Using SevenNet-0 in SevenNet 0.13.0, we calculate the longitudinal speed of sound of 8 crystals that contain gallium one by one until one reaches 5.870 km/s within 0.100 km/s.

Earlier calculations have already provided the volume per atom of every candidate:

```json
[
  {"candidate": "Al2Ga3InN6", "structure": "P3m1", "volume per atom (Å³)": 12.0},
  {"candidate": "Ga3InSbAs3", "structure": "Amm2", "volume per atom (Å³)": 26.7},
  {"candidate": "LaGa2Ag3O6", "structure": "C2/m", "volume per atom (Å³)": 14.6},
  {"candidate": "YGaIn2O6", "structure": "R3", "volume per atom (Å³)": 12.8},
  {"candidate": "GaIn2As2P", "structure": "P3m1", "volume per atom (Å³)": 26.6},
  {"candidate": "Li2AlGaO4", "structure": "C2/m", "volume per atom (Å³)": 8.7},
  {"candidate": "AlGa2Co3", "structure": "I4/mmm", "volume per atom (Å³)": 11.9},
  {"candidate": "Ga2CuAgSe4", "structure": "I-4", "volume per atom (Å³)": 24.2}
]
```

In earlier results for crystals that contain gallium, the longitudinal speed of sound is mostly lower where the volume per atom is larger. This is used to pick candidates.

1. The first candidate is Al2Ga3InN6, with a longitudinal speed of sound of 7.351 km/s.
2. Since the value is too high, we pick LaGa2Ag3O6, whose volume per atom is larger at 14.6 Å³. The result is 4.855 km/s.
3. Linear estimate from the last two results: volume per atom about 13.5 Å³. Nearest remaining: YGaIn2O6, with 12.8 Å³, giving 5.879 km/s.

With the target, 5.870 km/s, met, this is the crystal sought. The search ends after three runs.